For Ti4Co4NiRu (P4/mmm), the biaxial strain in the (001) plane required for a density of 7.99 g/cm³ within 0.01 g/cm³ is located by successive PBEsol runs in VASP 6.6.1. Calculations are available only at the following settings: -1.5, -0.75, 0, +0.75 and +1.5 %.

Starting at 0 %, the calculation returns 7.87 g/cm³. The result so far is too low. Given that stretching a crystal usually lowers its density, -1.5 % is chosen next and yields 8.02 g/cm³. The target lies between the results at -1.5 % and 0 %. The intermediate setting -0.75 % gives 7.95 g/cm³. No available setting reproduces 7.99 g/cm³ within the tolerance. The results for -1.5 % and -0.75 %, which are neighbours, lie on either side of it. Of the two, -1.5 % is closer, at 8.02 g/cm³. A linear estimate between them gives about -1.18 %.

For reference, the full set of runs is tabulated below in order of execution.

```
strain (%)  density (g/cm³)
0                      7.87
-1.5                   8.02
-0.75                  7.95
```